Matching a wanted band gap within a set of crystals of space group Pmm2 that contain selenium

Target: a band gap of 1.52 eV, with a tolerance of 0.06 eV. Candidates: 10 crystals of space group Pmm2 that contain selenium. Each is calculated in turn with WC in FLEUR MaX-R8.1. The crystal structures had been relaxed with r2SCAN before these calculations.

The mean atomic mass of each candidate is already known and listed below:

\begin{tabular}{lr}
\hline
candidate & mean atomic mass (u) \\
\hline
MgMnTeSe & 71.5 \\
MgCdTeSe & 85.8 \\
Zn2Cd2Te2SeS & 90.2 \\
MgHgTeSe & 107.9 \\
MgSnSeS & 63.5 \\
MgPbSeS & 85.6 \\
HgSnTeSe & 131.5 \\
MgCdSeS & 61.9 \\
CdHgSeS & 106.0 \\
Cd2Hg2Te2SeS & 124.0 \\
\hline
\end{tabular}

Earlier results for crystals of space group Pmm2 that contain selenium show that those with a higher mean atomic mass mostly have a smaller band gap. We use this to guide the choice.

The calculation for HgSnTeSe, our first candidate, gives a band gap of 0.00 eV.

The result is below the target, which points to a crystal with a lower mean atomic mass. For MgMnTeSe, with a mean atomic mass of 71.5 u, the value obtained is 1.51 eV.

That matches the target within the tolerance. This crystal is the one we were looking for.